# Search of crystals that contain nitrogen for a crystal of given mean nearest-neighbour distance

I search 11 crystals that contain nitrogen for a mean nearest-neighbour distance of 1.8722 Å ± 0.0100 Å, calculating one candidate after another with PW91 in VASP. Known values of the mean atomic mass for the candidates:

| candidate | structure | mean atomic mass (u) |
|---|---|---|
| ScInN2 | P4/mmm | 46.9 |
| TaN | rock salt | 97.5 |
| Ni4N | Pm-3m | 49.8 |
| Ge3N4 | P6_3/m | 39.1 |
| ZrWN2 | R-3m | 75.8 |
| InAlN2 | P-4m2 | 42.5 |
| HfTiWN3 | P3m1 | 75.4 |
| VWN2 | P3m1 | 65.7 |
| Sc2Al2InN5 | Imm2 | 32.9 |
| YAl2InN4 | P-42m | 39.2 |
| InN | wurtzite | 64.4 |

Earlier results for crystals that contain nitrogen show that those with a higher mean atomic mass mostly have a larger mean nearest-neighbour distance. I use this to guide the choice. My first run is for ZrWN2. The mean nearest-neighbour distance is 2.2197 Å. Too high. I pick Ge3N4, with a lower mean atomic mass of 39.1 u, and get 1.8669 Å. This crystal fits the requirement. Search complete.